## Searching crystals that contain aluminium for a target maximum zone-centre phonon frequency without LO shift

Using PBE in VASP, the maximum zone-centre phonon frequency without LO shift was computed candidate by candidate to find, among 13 crystals that contain aluminium, one at 766 cm⁻¹ within 20 cm⁻¹. For all candidates, the mean atomic mass was available beforehand and is listed below.

```
candidate         mean atomic mass (u)
AlCoCu (I4mm)                    49.82
AlGaInSb3 (P3m1)                 96.13
Al3BiSb2 (I-4m2)                 88.91
AlGaInP3 (Imm2)                  50.74
AlInNi2 (P4/mmm)                 64.80
SrAlCdSi2 (P3m1)                 56.64
Al2CO (R3m)                      20.49
AlAuN2 (R3m)                     62.99
AlIn4As4P (R3m)                  81.69
ScAl2InN4 (I-4)                  33.72
TiNbAl2 (P4/mmm)                 48.68
Al6CuPt2 (P-3m1)                 68.40
Al3InP2N2 (Pm)                   35.72
```

Previous results on crystals that contain aluminium showed the mean atomic mass and the maximum zone-centre phonon frequency without LO shift mostly moving in opposite directions, those with a higher mean atomic mass having a lower maximum zone-centre phonon frequency without LO shift. This guided the search.

We began with SrAlCdSi2, which gave 310 cm⁻¹. To raise the result, we selected Al2CO, whose mean atomic mass of 20.49 u was lower, and obtained 760 cm⁻¹. The result met the target of 766 cm⁻¹ within the tolerance, and this crystal was taken as the one sought.